The goal was to identify which of 11 films with (001) faces that contain oxygen has a work function of 4.43 eV to within 0.10 eV. For this purpose, the work function was calculated with PBEsol in Quantum ESPRESSO, one candidate after another.

Earlier calculations provide the mean nearest-neighbour distance for each candidate, and these values are collected in the following table.

\begin{tabular}{lrrr}
\hline
candidate & crystal structure & film & mean nearest-neighbour distance (Å) \\
\hline
GeO2(001) & I4\_1/amd & 4.6 Å & 1.91 \\
SbO2(001) & C2/c & 3.9 Å & 1.94 \\
MgFe2O3(001) & I4/mmm & 19.3 Å & 2.08 \\
YCrO4(001) & I4\_1/a & 5.6 Å & 1.79 \\
Na4IrO4(001) & I4/m & 7.0 Å & 2.08 \\
WO2(001) & P4\_2/mnm & 6.7 Å & 1.93 \\
MgCo2O3(001) & – & 12 Å, Mg at the surface & 2.05 \\
Ba2RuO4(001) & I4/mmm & 13.3 Å & 2.21 \\
CoO(001) & rock salt & 16.7 Å & 2.03 \\
RhO2(001) & rutile & 4.6 Å & 1.89 \\
Sr2CuO4(001) & I4/mmm & 6.1 Å & 2.10 \\
\hline
\end{tabular}

The choice of candidates was guided by earlier results for films with (001) faces that contain oxygen, in which a larger mean nearest-neighbour distance mostly goes together with a smaller work function.

The initial calculation, for SbO2(001), gives 6.07 eV. This is above the target, so we turned to a crystal with a larger mean nearest-neighbour distance, namely Na4IrO4(001) (2.08 Å), which gives 3.31 eV. A straight line through the last two results puts the target at a mean nearest-neighbour distance of about 2.02 Å. Of those left, CoO(001) comes nearest (2.03 Å), and it gives 4.40 eV. The crystal thus meets the target of 4.43 eV within the tolerance and is the one the search was aimed at.